## Adjusting the pressure to obtain the required density in Al3Ga4As6P (R3m)

Using CP2K 2026.2 with PBE+D4, a series of runs is made to locate the pressure at which the density of Al3Ga4As6P (R3m) matches 4.759 g/cm³ to within 0.020 g/cm³. Only the settings 0, 1.5, 3 and 6 GPa are available for these runs.

At 0 GPa, the starting point, the result is 4.430 g/cm³.
The value so far is too low. Since pressure raises the density, the next setting lies on the side this indicates, and 1.5 GPa gives 4.518 g/cm³.
The last two points, joined by a straight line, meet the target at around 5.6 GPa. Taking the nearest available setting, 6 GPa, the result is 4.755 g/cm³.
This falls within tolerance, so the search is complete after three runs.